Using PBE+D3(BJ) in VASP, I compute the minimum direct gap of one candidate after another among 12 crystals of space group P2/m until one is at 1.513 eV to within 0.080 eV. Earlier calculations give the following formation energies for the candidates:

<table>
<tr><th>candidate</th><th>formation energy (eV/atom)</th></tr>
<tr><td>ScAgCl4</td><td>-1.61</td></tr>
<tr><td>MgCdCl4</td><td>-1.58</td></tr>
<tr><td>InAgI2Br2</td><td>-0.75</td></tr>
<tr><td>Sc2PBrCl2</td><td>-1.54</td></tr>
<tr><td>TaSbCl8</td><td>-1.14</td></tr>
<tr><td>TaBiBr8</td><td>-0.98</td></tr>
<tr><td>TaSbBr8</td><td>-0.93</td></tr>
<tr><td>ZrSn3S8</td><td>-0.78</td></tr>
<tr><td>SnPb3I8</td><td>-0.90</td></tr>
<tr><td>TaSbF8</td><td>-2.70</td></tr>
<tr><td>Hf3PtS8</td><td>-1.35</td></tr>
<tr><td>Hf2TiSnS8</td><td>-1.29</td></tr>
</table>

Earlier results for crystals of space group P2/m show that those with a higher formation energy mostly have a smaller minimum direct gap. I use this to choose the next candidate.

Starting with TaSbCl8, I get a minimum direct gap of 0.717 eV. Too low. I moved to Sc2PBrCl2, whose formation energy is lower (-1.54 eV/atom), and got 1.460 eV. This is within tolerance, so the search ends here after two runs.